Which of 13 crystals of two elements comes to a transverse speed of sound of 2.0 km/s, within 0.1 km/s, was determined through successive PET-OMat-S calculations in UPET 0.3.1, one candidate per run. The candidates are listed below together with their known mean atomic masses.

| candidate | structure | mean atomic mass (u) |
|---|---|---|
| PtAs2 | Pnnm | 115.0 |
| NbW8 | I4/mmm | 173.7 |
| Nb4C5 | I4/m | 48.0 |
| Si11Sn | P-4m2 | 35.6 |
| YCu | CsCl type | 76.2 |
| Si9Ge | I-4 | 32.5 |
| MnIr5 | Cmmm | 169.3 |
| NbRu2 | cubic Laves | 98.3 |
| Al2Ru | Pnma | 51.7 |
| Co3Ag | Pmmm | 71.2 |
| Ta2Ir | I4/mcm | 184.7 |
| BP | wurtzite | 20.9 |
| Ru2O3 | R-3c | 50.0 |

In earlier results for crystals of two elements, the transverse speed of sound mostly falls as the mean atomic mass rises, and this relation guided which candidate came next.

1. The first candidate is MnIr5, whose transverse speed of sound comes out as 3.1 km/s.
2. As the value is above the target, Ta2Ir is chosen next for its higher mean atomic mass of 184.7 u, and it gives 2.0 km/s.

Its result meets the target of 2.0 km/s within the tolerance, which identifies it as the crystal sought.